Which of these 11 crystals that contain oxygen has a minimum direct gap of 2.0 eV, within 0.2 eV? I calculate the minimum direct gap one candidate at a time, with HSE06@PBE in GPAW 26.7.0. Structural relaxation was done separately, with PBEsol. The mean atomic mass is known in advance for all candidates:

```
candidate	mean atomic mass (u)
SiCO4 (C222_1)	17.3
SiO2 (Imma)	20.0
B3SbO6 (C2)	25.0
KNbO3 (cubic perovskite)	36.0
Sr2HfSnO6 (C2/m)	56.8
HfSnO4 (Cmmm)	60.2
Li4YSbO6 (C2)	27.9
Li2TeO4 (Cmcm)	29.4
TaBiO4 (Cmmm)	75.7
AgAu3O2 (R-3m)	121.8
LiBiO2 (I4_1/amd)	62.0
```

I rely on a trend seen in earlier results for crystals that contain oxygen: a higher mean atomic mass usually means a smaller minimum direct gap.

The first calculation, for SiCO4, gives 8.6 eV.

Too high. Moving to a higher mean atomic mass, the next choice is AgAu3O2 (121.8 u), which yields 1.9 eV.

This crystal fits, which ends the search.